## Finding the biaxial strain in the (001) plane at which RuO2 (rutile) reaches a target volume per atom

Calculations with PET-MAD-S 1.6 in UPET were used to determine the biaxial strain in the (001) plane at which RuO2 (rutile) attains a volume per atom of 9.99 Å³, within 0.04 Å³. Only the settings -3, -1.5, 0, +1.5 and +3 % are accessible in the present set of runs.

Our initial setting of 0 % gives 10.40 Å³.

At this stage the result was too high. It is known that stretching a crystal usually gives it more volume, so -1.5 % was chosen next, giving 10.19 Å³.

A straight line through the last two runs reaches the target at about -2.9 %. The nearest available setting, -3 %, gives 9.99 Å³.

This lies within the tolerance, and the search for 9.99 Å³ ended after three runs.